Finding the biaxial strain in the (0001) plane that gives Ca3BBr3N2 (R32) a target mean nearest-neighbour distance

The aim is to find the biaxial strain in the (0001) plane that brings the mean nearest-neighbour distance of Ca3BBr3N2 (R32) to 2.209 Å, within 0.001 Å. Each run is a PBEsol calculation in VASP 6.6.1. For reference, the available settings are 0, +1, +2 and +3 %, and no others.

The search starts at 0 %, with a result of 2.204 Å.

A value that is too low calls for a change of setting, and stretching a crystal usually moves its atoms apart. The next choice is +2 %, with a result of 2.209 Å.

The value is now close enough to 2.209 Å, and the search ends after two runs.